At which biaxial strain in the (111) plane does CdTe (zinc blende) have a mean nearest-neighbour distance of 2.8188 Å, within 0.0004 Å? Calculations with PBEsol in VASP provide the answer. Runs exist for 0, +1, +2 and +3 % and for no other settings, so the question has to be answered on this grid.

At 0 %, the starting point, the result is 2.8117 Å. As stretching a crystal usually moves its atoms apart, and the present value is too low, the search moves towards +2 %. With this setting we obtain 2.8186 Å. The result therefore meets the target of 2.8188 Å within the tolerance, and we end the search.